**Screening of crystals that contain indium for a target minimum direct gap**

The question addressed is which of 8 crystals that contain indium has a minimum direct gap of 5.608 eV, within 0.100 eV. The minimum direct gap is calculated one candidate at a time with PBE+D3(BJ) in GPAW. Relaxation of the crystal structures was carried out earlier with r2SCAN. For all candidates, the mean atomic mass is known in advance. The values are given in the following table.

| candidate | structure | mean atomic mass (u) |
|---|---|---|
| AlGa2In2As5 | Cm | 77.07 |
| AlGa2InSb4 | Pmm2 | 96.04 |
| In2O3 | R-3c | 55.53 |
| GaInO3 | P6_3/mmc | 46.51 |
| Rb2KInF6 | Fm-3m | 43.88 |
| In4BP5 | Cm | 62.50 |
| KInS2 | R-3m | 54.51 |
| KInAg2F6 | Fm-3m | 48.36 |

Among crystals that contain indium, a higher mean atomic mass has mostly been found together with a smaller minimum direct gap in earlier results. The choice of the next candidate is guided by this.

A first calculation was made for KInAg2F6, giving 2.656 eV.

To bring the result up, a candidate with a lower mean atomic mass is needed. The next calculation is for Rb2KInF6, with a mean atomic mass of 43.88 u, and gives 5.627 eV.

This is the crystal that was looked for, and no further candidates are examined. In total, two runs were required.